## Determination of the strain along [0001] under uniaxial stress at which TiReSi (P-62m) attains a given density

At what strain along [0001] under uniaxial stress does the density of TiReSi (P-62m) come to 9.87 g/cm³? A result within 0.01 g/cm³ is accepted, and each run is made with PBE in the unnamed plane-wave code. The settings at which a calculation may be performed are restricted to 0, +1, +2 and +3 %.

A starting value of 10.02 g/cm³ is obtained at 0 %.

It is known that stretching a crystal usually lowers its density. With the current value too high, the setting is therefore moved to +1 %, and 9.97 g/cm³ is obtained.

If the last two points are joined by a straight line, the target is met at roughly +3.0 %. At +3 %, the nearest setting that can be used, the result is 9.87 g/cm³.

The target of 9.87 g/cm³ is thus met within the tolerance, and the search is complete after three runs.